This search aims to identify, among 12 crystals of two elements, one whose density equals 9.322 g/cm³ within 0.500 g/cm³. The density of each candidate is computed individually with PET-OMat-S in UPET 0.3.1. Values of mean atomic mass, already available for each candidate, are as follows.

```
candidate,mean atomic mass (u)
MoAs2 (Pa-3),81.9
Li3Bi (P6_3/mmc),57.4
Re2N (P6_3/mmc),128.8
TiPt3 (Cu3Au type),158.3
TiAs (rock salt),61.4
PdPt2 (Immm),165.5
TmSb (rock salt),145.3
NbMo2 (cubic Laves),94.9
Ag3Ru (Cmmm),106.2
NiPd (CsCl type),82.6
MnSe (NiAs type),67.0
CoNi3 (P6_3/mmc),58.8
```

In earlier results for crystals of two elements, the densities and mean atomic masses mostly rise together: a higher mean atomic mass goes with a higher density. The search draws on this.

The first calculation concerns TiPt3. Its density comes out at 17.123 g/cm³.

Because the result lies above the target, the choice falls on a crystal with a lower mean atomic mass, namely NbMo2 (94.9 u). The calculated value is 9.119 g/cm³.

The result matches the target of 9.322 g/cm³ within the tolerance, so this crystal is the one sought, found after two runs.